We look for a crystal among 11 crystals of space group P3m1 that contain tungsten with a Debye temperature of 318 K. A result within 10 K counts. Each candidate is calculated on its own with PBEsol in VASP 6.6.1.

The following table gives the volume per atom of every candidate, taken from earlier calculations.

```
candidate  volume per atom (Å³)
Nb2WCN2                   10.57
VWCN                       9.46
ZrWC                      14.13
NbWC                      13.01
HfWC                      13.77
WMoSiGe                   15.09
TaWN                      12.66
Ti2TaW3                   15.99
Hf2WCN2                   11.20
WMoSiC                    12.37
WSiC2                     11.55
```

Among crystals of space group P3m1 that contain tungsten, a larger volume per atom mostly goes with a lower Debye temperature. This is known from earlier results. It guided my choice.

The first candidate is TaWN. Its Debye temperature comes out as 362 K. The result is above the target. The next candidate should have a larger volume per atom. We choose NbWC, at 13.01 Å³. It gives 507 K. The result for NbWC moved away from the target. This goes against the rule of thumb. So volume per atom is not all that counts. We continue the search. Since the result is too high, we look for a larger volume per atom. Ti2TaW3 has 15.99 Å³. Its result is 313 K. This is within the tolerance. So this crystal is the one, found after three runs.